Among 17 crystals that contain aluminium, one with a maximum zone-centre phonon frequency without LO shift of 955.50 cm⁻¹ (tolerance 20.00 cm⁻¹) is sought. The maximum zone-centre phonon frequency without LO shift is calculated candidate by candidate using MACE-MPA-0 in MACE 0.3.16. Each candidate's volume per atom is already known from earlier work and is given in the table below.

```
candidate   structure  volume per atom (Å³)
Al2GaBN4         Pmm2                 9.582
Hf4Al3C6     P6_3/mmc                12.079
Al6As3P2N        P3m1                20.329
AlRu3           Fm-3m                13.922
Ti3Al           Fm-3m                16.235
LuYAl2O6        Fm-3m                10.002
LiHf2AlO6      P4/mmm                13.454
AlCo4W          F-43m                11.645
AlCuIr           Fmmm                14.027
ZrZn2Al        P4/mmm                16.803
Al2CoNi          Imm2                11.813
LaMg2Al3       P6/mmm                21.559
Al2Ni           P-3m1                13.825
AlC          P6_3/mmc                11.266
MgAl3            Cmmm                17.828
AlInBiAs         P3m1                30.830
La2ScAl3O9      P-3m1                10.637
```

Earlier results for crystals that contain aluminium show that those with a larger volume per atom mostly have a lower maximum zone-centre phonon frequency without LO shift, which guides the choice of candidate.

1. ZrZn2Al is tried first and gives 284.33 cm⁻¹.
2. As the result is too low, the search moves to a smaller volume per atom, choosing Al2GaBN4 (9.582 Å³). This gives 953.53 cm⁻¹.

This is the crystal that matches 955.50 cm⁻¹, so the search finishes here.